# Finding the biaxial strain in the (001) plane that gives LuAu (CsCl type) the density we want

Which biaxial strain in the (001) plane gives LuAu (CsCl type) a density of 14.400 g/cm³, to within 0.030 g/cm³? We find out by calculating with PBEsol in the unnamed code. The settings we can actually compute are -1.5, 0, +1.5 and +3 %, and that is the full list.

We start at 0 % and get 14.674 g/cm³. Right now we are too high. Here the physics helps: stretching a crystal usually lowers its density. That points us to +1.5 %, which gives 14.454 g/cm³. The last step helps but doesn't reach the target, so we continue to +3 %. That gives 14.308 g/cm³. The results for the neighbouring settings +1.5 % and +3 % straddle 14.400 g/cm³, but neither comes within the tolerance. +1.5 % is the closer of the two and gives 14.454 g/cm³. Joining the two results with a straight line, we reach 14.400 g/cm³ at about +2.1 %.

Here are all the runs we just went through, in the order we made them.

```json
[
  {"strain (%)": 0, "density (g/cm³)": 14.674},
  {"strain (%)": 1.5, "density (g/cm³)": 14.454},
  {"strain (%)": 3, "density (g/cm³)": 14.308}
]
```